The question was which pressure brings the mean nearest-neighbour distance of CoGe2 (Cmce) to 2.4044 Å, give or take 0.0020 Å. I answered it with PBEsol runs in GPAW. Keep in mind that the settings are limited to 0, 2, 4 and 8 GPa.

First I tried 0 GPa. The result was 2.4442 Å. We are too high at this point. It is known that pressure usually brings the atoms closer together. That points to 2 GPa, which gives 2.4335 Å.

A straight line through the two latest results hits the target near 7.4 GPa. The nearest setting is 8 GPa, and there the result was 2.4047 Å. This lies within the tolerance of the target. The search took three runs.